The task is to find, among 10 films that contain nitrogen, one with an ionisation energy of 5.469 eV to within 0.100 eV. Candidates are calculated one by one with HSE06@PBE in GPAW 26.7.0. The calculations start from structures relaxed beforehand with PBEsol. The following table gives, for each candidate, the band gap as found in earlier calculations.

```
candidate,crystal structure,film,band gap (eV)
Li2SnN2(10-11),P-3m1,10.0 Å,1.9
BaSiN2(001),Cmce,7.6 Å,2.8
LiSiNO(100),Pca2_1,7.8 Å,5.0
AlN(110),–,"11 Å, Al at the surface",3.9
AlBPN(11-20),R3m,7.9 Å,1.8
Al3InN4(11-20),P3m1,8.0 Å,2.5
AlGaPN(010),Cm,5.2 Å,2.0
GeSnN2(010),Ima2,3.8 Å,1.7
B4PN3(010),Cm,5.4 Å,3.8
Ga3NO3(0001),P6_3/m,4.7 Å,2.1
```

The choice is guided by earlier results for films that contain nitrogen, in which a larger band gap is mostly accompanied by a higher ionisation energy.

The first candidate is Ga3NO3(0001), with an ionisation energy of 6.446 eV.

The value lies above the target, so GeSnN2(010), whose band gap of 1.7 eV is smaller, is calculated next, giving 5.454 eV.

With the target of 5.469 eV met within the tolerance, the search ends here, after two runs, with this crystal.